# Ionisation energy of WMoSe4 (single layer) as a function of biaxial strain in its plane

The biaxial strain in its plane at which WMoSe4 (single layer) has an ionisation energy of 5.162 eV (tolerance 0.010 eV) is determined from a series of PBE calculations with VASP. Calculations are available only at -2, -1, 0, +1 and +2 %.

An initial calculation at +1 % gives 5.261 eV.

The value exceeds the target. One run does not show which way to go, so the next is at -1 %, giving 5.164 eV. This satisfies the tolerance for the target value 5.162 eV, and the search ends after two runs.